Tuning the effective hole mass of Sb2S3 (Pnma) by biaxial strain in the (100) plane

To find the biaxial strain in the (100) plane at which the effective hole mass of Sb2S3 (Pnma) comes to 0.781 mₑ within 0.008 mₑ, we ran r2SCAN+D3(BJ) calculations in VASP 6.6.1. The possible settings were -1.5, -0.75, 0, +0.75 and +1.5 %, and runs were restricted to these.

A first run was made at +0.75 % and gave 0.630 mₑ.

Because the value was too low and one run gave no direction, we made a second run at +1.5 %. It came out at 0.616 mₑ.

The step had gone in the wrong direction, so we tried 0 % on the other side. The result was 0.652 mₑ.

The change was in the right direction and not large enough, so the next run went further, to -0.75 %, giving 0.699 mₑ.

A linear estimate from the last two runs gave about -2.06 %. At -1.5 %, the nearest available setting, the result was 0.784 mₑ.

It lay within the tolerance, and the search stopped there.